This search runs through 13 crystals of space group R3 that contain oxygen one by one. It stops at a lattice parameter a of 5.0001 Å, within 0.0300 Å. All calculations use SevenNet-l3i5 in SevenNet. For every candidate, the mean atomic mass is already known:

| candidate | mean atomic mass (u) |
|---|---|
| ScMnBi2O6 | 61.38 |
| In2GeSnO6 | 51.70 |
| AlIn3O6 | 46.74 |
| MgZnGeSnO6 | 37.70 |
| ScTiBi2O6 | 60.68 |
| LuGa4In3O12 | 49.52 |
| HfZn2GeO6 | 47.79 |
| ScRuBi2O6 | 66.00 |
| Co3NiO6 | 33.15 |
| Li4TaNb2BiO12 | 39.77 |
| Al3InO6 | 29.18 |
| NaTa2HO6 | 48.19 |
| Al2CdGeO6 | 33.50 |

Earlier results cover crystals of space group R3 that contain oxygen. In these, the lattice parameter a is mostly larger where the mean atomic mass is higher. The search uses this as a guide.

ScTiBi2O6 is calculated first. It gives 5.7359 Å. The result exceeds the target. So the search moves to a lower mean atomic mass, picking Al3InO6 (29.18 u). The result is 5.0044 Å. This is the crystal sought. The search ends after two runs.